Question: which of 15 crystals of three elements has a minimum direct gap of 1.314 eV, within 0.100 eV? The minimum direct gap is calculated with MS2 in VASP, one candidate at a time. All structures had been relaxed with PBE before these calculations. Known mean atomic mass of the candidates:

```
candidate	structure	mean atomic mass (u)
HfSi6C7	R3m	31
Al3InAs4	R3m	62
Mg5HgO6	P2/m	35
GaInP2	P-4m2	62
BaSnO3	cubic perovskite	61
TaNbO5	Pmn2_1	51
YAlO3	I4/mcm	33
AlInO3	I4/mcm	38
ZrGeO3	Amm2	42
La2TeO2	I4/mmm	87
Al3InSb4	R3m	85
LiNbO3	Cmcm	30
CaLiAs	P-62m	41
AlB4N5	R3m	14
BaTiO3	P4mm	47
```

Trend for crystals of three elements from earlier results: higher mean atomic mass, mostly smaller minimum direct gap. The search follows this trend.

Starting with BaTiO3 gives 2.704 eV.

Above target, so the next choice is Al3InAs4, with a higher mean atomic mass of 62 u. It yields 1.261 eV.

This meets the target within the tolerance, and the search among the crystals ends here.